**Which of the crystals that contain germanium has the band gap I want?**

Here the task is to find, among 10 crystals that contain germanium, a crystal whose band gap is 1.19 eV, with a tolerance of 0.20 eV. Each candidate is calculated separately with G0W0@HSE06, running VASP 6.6.1. The crystal structures had been relaxed beforehand with a different method, PBEsol.

The following table gives the mean atomic mass of the candidates, which is known beforehand.

```
candidate   structure  mean atomic mass (u)
GeO2         P4_12_12                  34.9
Mg3ZnGe2O8       R-3m                  29.4
MgZnGeO4         Imma                  32.3
MgZn3Ge2O8       R-3m                  35.3
Zn2GeO4        spinel                  38.2
Li4GeO4          Cmcm                  18.3
ZnGeAs2         I-42d                  72.0
Mg2GeO4        spinel                  26.5
Li8GeSnO8        Amm2                  20.8
MgGeAs2         I-42d                  61.7
```

Within crystals that contain germanium, earlier results point to a trend: the mean atomic mass and the band gap mostly move in opposite directions. I choose the next candidate with this in mind.

1. To begin, I calculate Zn2GeO4 and obtain a band gap of 4.19 eV.
2. Since the value lies above the target, I choose a crystal with a higher mean atomic mass. This is MgGeAs2 (61.7 u), which gives 1.88 eV.
3. From a linear estimate based on the last two results, the target should lie near a mean atomic mass of 68.7 u. The closest remaining candidate is ZnGeAs2 (72.0 u). It gives 1.31 eV.

With 1.31 eV, ZnGeAs2 meets the target. I needed three runs to get there.